Finding the pressure that gives K5LiSe3 (P-62m) a chosen band gap

Here the band gap of K5LiSe3 (P-62m) should come out at 1.436 eV, within 0.003 eV. The unknown is the pressure. We search for it with PBE runs in CP2K 2026.2. Runs are only possible at 0, 1, 2 and 3 GPa.

At 2 GPa, the starting point, the value is 1.428 eV.
The value is below the target. To find out which way to move, we add a run at 3 GPa. This gives 1.441 eV.
Here no setting is good enough. The target, 1.436 eV, lies between the results for 2 GPa and 3 GPa, which are neighbours. Both are outside the tolerance. Of the two, 3 GPa comes closest with 1.441 eV. Interpolating linearly, the target would be reached at about 2.6 GPa.